Calculations with PBE (VASP) were run on one candidate after the other to find which of 14 crystals that contain arsenic has a volume per atom of 23.2 Å³, with a tolerance of 0.8 Å³. Below, the candidates are listed together with their mean atomic mass, which is known beforehand.

```
candidate           mean atomic mass (u)
AlB2As3 (P6/mmm)                   45.56
BAs (CsCl type)                    42.87
GaAs (P4_2/mmc)                    72.32
GaAs3 (Pm-3n)                      73.62
CsAs2 (F-43m)                      94.25
AlIn2Sb2As (P-3m1)                 95.84
In3SbAs2 (P2)                     102.68
Al2As5 (C2/m)                      61.22
Ga4As3P (Pmm2)                     66.83
AsTe2 (C2/m)                      110.04
GaAs2 (P4/mmm)                     73.19
CsAs2 (fluorite)                   94.25
GaB2As3 (P-3m1)                    52.68
BAs2 (P4/mmm)                      53.55
```

For crystals that contain arsenic, earlier results indicate that the volume per atom is mostly larger where the mean atomic mass is higher. This relation was used to choose candidates.

The search opens with AlB2As3, whose volume per atom comes out at 15.7 Å³. Since the value is below the target, the next choice is GaAs, whose mean atomic mass is higher at 72.32 u. The result is 24.6 Å³. Next, Ga4As3P is chosen, since its mean atomic mass of 66.83 u lies nearest to 68.11 u, where a straight line through the last two results meets the target. It gives 23.0 Å³. The search thus ends with this crystal, which meets the target within the tolerance.